Which crystal has a Fermi velocity of 7.290 ×10⁵ m/s, within 0.200 ×10⁵ m/s? There are 11 crystals that contain hydrogen to choose from. We calculate the Fermi velocity for one at a time, with PBE in Elk 10.4.9. The crystal structures were relaxed beforehand with PBEsol.

We start from the mean atomic mass, which is known for all candidates:

```
candidate        mean atomic mass (u)
ZrMoH (Amm2)                    62.73
TiH2 (I4/mmm)                   16.63
TiMoH (Cm)                      48.27
PtH (rock salt)                 98.04
TiH2 (fluorite)                 16.63
CoH (rock salt)                 29.97
LuH2 (fluorite)                 59.00
NiH (rock salt)                 29.85
MnMoH (P3m1)                    50.63
VH (rock salt)                  25.98
VMoH (Cm)                       49.30
```

Earlier results for crystals that contain hydrogen show that those with a higher mean atomic mass mostly have a higher Fermi velocity. We use this to choose the next candidate. First we calculate VMoH. This gives 5.388 ×10⁵ m/s. This is too low. So we pick a crystal with a higher mean atomic mass: ZrMoH, with 62.73 u. It gives 5.073 ×10⁵ m/s. The value for ZrMoH went away from the target. The mean atomic mass is clearly not the only factor. The search continues. We are too low. A crystal with a higher mean atomic mass should help. PtH has 98.04 u and gives 7.370 ×10⁵ m/s. This crystal meets the target of 7.290 ×10⁵ m/s. We stop after three runs.